The task is to find the share of Ge replaced by Si at which MgGeN2 (Pna2_1) has a lattice parameter a of 5.3800 Å, within 0.0100 Å. Calculations with PBE, run in GPAW 26.7.0, provide the answer. The available runs cover 0, 25, 50, 75 and 100 % and nothing in between.

The search opens at 100 %, where the result is 5.3208 Å.

With the first run at an extreme setting already falling short, the search can move in one direction only. It continues with 50 % and obtains 5.4402 Å.

A straight line through the last two runs reaches the target at about 75 %. The nearest available setting is 75 %, which gives 5.3793 Å.

The value meets the target of 5.3800 Å within the tolerance. The search is complete after three runs.